At which pressure does the volume per atom of Sb2O5 (P2_1/c) reach 11.248 Å³, within 0.030 Å³? We answer this with r2SCAN calculations in the unnamed code. Calculations can be done at 0, 2.5, 5 and 10 GPa only, which sets the resolution of the answer.

We start at 0 GPa and obtain 11.444 Å³. Setting 2.5 GPa is tried next and gives 11.265 Å³. The choice follows from the last result being too high, since pressure lowers the volume per atom. The result is close enough to 11.248 Å³, and no further runs are needed.